### Matching a target density within crystals of space group Pm

From 11 crystals of space group Pm, find one with a density of 10.650 g/cm³, to within 0.300 g/cm³. Candidates are calculated singly with PBEsol in VASP.

Each candidate's mean atomic mass is listed here:

| candidate | mean atomic mass (u) |
|---|---|
| Zr2CN | 52.12 |
| AlIn3As2P2 | 72.90 |
| InAg9AuGe | 112.94 |
| Mg2Zn2Te3S | 74.28 |
| Hf2NiPt5Si8 | 100.98 |
| BaSnC2S2N2Cl2 | 44.31 |
| NiPdPt2Si4 | 83.45 |
| Zn3CdSn2O8 | 48.14 |
| Al6GaInN8 | 28.66 |
| BeSiCO | 16.28 |
| AlInAg2Se4 | 84.18 |

Among crystals of space group Pm, a higher mean atomic mass has mostly gone with a higher density in earlier results, so the search uses this as a guide.

The first candidate is BeSiCO, with a density of 2.952 g/cm³.

The result lies below the target, so Hf2NiPt5Si8, whose mean atomic mass is higher at 100.98 u, is tried. It gives 10.811 g/cm³.

The search therefore ends here, after two runs, with the crystal that reaches 10.650 g/cm³.